For V3Si (Pm-3n), the biaxial strain in the (111) plane giving a mean nearest-neighbour distance of 2.404 Å (within 0.001 Å) is determined by PET-MAD-S 1.6 calculations in UPET. The available settings are limited to -0.5, 0, +0.5 and +1 %.

We start at 0 % and obtain 2.409 Å. Because stretching a crystal usually moves its atoms apart, a value that is too high points to the next setting, -0.5 %. It gives 2.404 Å. This lies within the tolerance, and the search is complete.